The question is at which biaxial strain in the (001) plane the mean nearest-neighbour distance of Bi4AsBrO4 (C2/m) reaches 2.444 Å, within 0.001 Å. Calculations with PBE in VASP answer it. The permitted settings are -3, -2, -1 and 0 %. Runs at other settings are not possible.

A first calculation at −2 % yields 2.432 Å. The value so far is too low. It is known that stretching a crystal usually moves its atoms apart. The next setting is chosen on the side this points to. That setting is 0 %. It gives 2.445 Å. The result matches the target of 2.444 Å within the tolerance. The search stops after two runs.